The task is to find, among 9 films that contain lithium, one with a surface energy of 2.52 J/m² to within 0.06 J/m². Candidates are calculated one by one with PET-OMat-S+D3(BJ) in UPET.

Values of the mean nearest-neighbour distance from earlier calculations are given for each candidate in the table below.

```
candidate       crystal structure    film  mean nearest-neighbour distance (Å)
LiAg3Cl4(100)                C2/m   6.4 Å                               2.4990
LiScS2(11-20)                R-3m   3.7 Å                               2.3874
Li2TiO3(010)                 C2/c  12.8 Å                               1.9373
LiNbO3(11-20)                 R3c   7.7 Å                               1.8971
LiMgN(101)               P4_2/mmc   5.8 Å                               2.0864
LiGdSe2(11-20)               R-3m   8.1 Å                               2.6203
LiTaO3(010)                  Cmcm  15.1 Å                               1.8956
LiMgP(10-10)                P-62m   5.7 Å                               2.4514
LiPN2(110)                  I-42d   6.4 Å                               1.6922
```

Earlier results for films that contain lithium show that those with a larger mean nearest-neighbour distance mostly have a lower surface energy. This guides the choice of candidate.

1. The first candidate is LiMgP(10-10), with a surface energy of 1.36 J/m².
2. With the result below the target, Li2TiO3(010) follows, having a mean nearest-neighbour distance of 1.9373 Å, which is smaller. Its result is 2.49 J/m².

That result is within the tolerance, and this crystal is therefore the one sought.